## Finding the pressure at which InTe (rock salt) attains a chosen maximum zone-centre phonon frequency without LO shift

This section concerns the pressure needed for the maximum zone-centre phonon frequency without LO shift of InTe (rock salt) to reach 101 cm⁻¹, within a tolerance of 2 cm⁻¹. I ran PBE calculations in CP2K at successive settings. Calculations can be carried out only at the following settings: 0, 1.5, 3, 4.5 and 6 GPa.

I began at 0 GPa and obtained 73 cm⁻¹.

My first run, at an end of the range of settings, fell short of the target. With every remaining setting on one side of it, I continued with 1.5 GPa and obtained 84 cm⁻¹.

The last two runs, joined by a straight line, point to about 3.8 GPa. At 4.5 GPa, the closest available setting, I obtained 102 cm⁻¹.

With this value inside the tolerance, I stopped the search after three runs in total.